Our goal is a minimum direct gap of 2.478 eV, within 0.100 eV, and the candidates are 13 films that contain magnesium. Each is calculated separately with PBE using VASP 6.6.1.

The mean nearest-neighbour distance of every candidate is already known from earlier calculations, as the following table shows.

| candidate | crystal structure | film | mean nearest-neighbour distance (Å) |
|---|---|---|---|
| MgCdS2(11-20) | R-3m | 7.6 Å | 2.4927 |
| MgZnCdTe3(11-20) | P3m1 | 6.8 Å | 2.7176 |
| CaMg2Bi2(0001) | P-3m1 | 7.6 Å | 2.9519 |
| MgC2(001) | I4/mmm | 5.6 Å | 1.5760 |
| Mg2ZnCdO4(11-20) | R3m | 4.7 Å | 1.9603 |
| BaMg2P2(11-20) | P-3m1 | 11.0 Å | 2.7032 |
| Mg5Te3Se2(100) | C2/m | 4.6 Å | 2.7247 |
| Mg3SnPb2Se6(010) | C2/m | 12.4 Å | 2.6966 |
| MgZrO3(11-20) | R3c | 5.3 Å | 1.9846 |
| MgZnO2(110) | P4/mmm | 10.7 Å | 2.1357 |
| MgZn4Te4Se(100) | Imm2 | 6.5 Å | 2.6026 |
| Mg2ZnSnO4(001) | – | 9 Å, Sn at the surface | 2.1149 |
| MgZn3Te2S2(11-20) | P3m1 | 8.3 Å | 2.4404 |

Since earlier results for films that contain magnesium show that a larger mean nearest-neighbour distance mostly goes with a smaller minimum direct gap, the mean nearest-neighbour distance of each candidate serves as a guide in choosing which one to try. We start with Mg5Te3Se2(100), for which the calculation gives 1.596 eV. Since the value lies below the target, we turn to a crystal with a smaller mean nearest-neighbour distance, namely MgZn3Te2S2(11-20) with 2.4404 Å, and obtain 1.971 eV. From the last two points, a straight line reaches the target at a mean nearest-neighbour distance of about 2.0560 Å. We therefore calculate Mg2ZnSnO4(001), whose mean nearest-neighbour distance of 2.1149 Å is closest, and obtain 2.399 eV. Because this result meets the target of 2.478 eV within the tolerance, this crystal is the one the search was after.